Calculations with PET-OMat-S in UPET 0.3.1 are used to determine the share of Fe replaced by Rh at which the volume per atom of MnFe2Si (Heusler) equals 13.26 Å³, within 0.10 Å³. Only a limited set of settings is available for the calculations, namely 0, 12.5, 50, 87.5 and 100 %.

A starting value of 11.15 Å³ is obtained at 12.5 %.

As the result lies too low and one run gives no direction, a second calculation is carried out at 87.5 %. It yields 13.07 Å³.

If the last two points are joined by a straight line, the target is met at roughly 95 %. At 100 %, the nearest setting that can be used, the result is 13.32 Å³.

The result agrees with the target within the tolerance, so the search is stopped after three runs.